## Tuning the maximum zone-centre phonon frequency without LO shift of Pt2Si (I4/mmm) by pressure

This entry determines, by PBEsol calculations in VASP, the pressure at which Pt2Si (I4/mmm) attains a maximum zone-centre phonon frequency without LO shift of 353.7 cm⁻¹ within 1.0 cm⁻¹. For this question I am restricted to runs at 0, 1.5, 3 and 6 GPa.

The first run, at 1.5 GPa, gives 349.3 cm⁻¹. This lies too low, but from one point I cannot tell which way the setting should move. A second run at 0 GPa gives 344.1 cm⁻¹. A straight line through the last two runs reaches the target at about 2.8 GPa. The nearest setting available is 3 GPa, which gives 354.4 cm⁻¹. With this value inside the tolerance, the search is complete after three runs.